This section finds, by mBJ calculations in VASP 6.6.1, the pressure at which the minimum direct gap of ScInN2 (R-3m) comes within 0.01 eV of 3.70 eV. All structures had been relaxed with PBEsol before these calculations. Calculations are available only at 0, 2, 4 and 8 GPa.

The search begins at 8 GPa with a result of 3.81 eV. Run 1 was placed at a boundary setting and returned a value above the target. All remaining candidates lie on one side of it. The next run, at 2 GPa, returned 3.78 eV.

A further step in the same direction, to 0 GPa, gives 3.69 eV. This is within the tolerance of the target, and the search ends.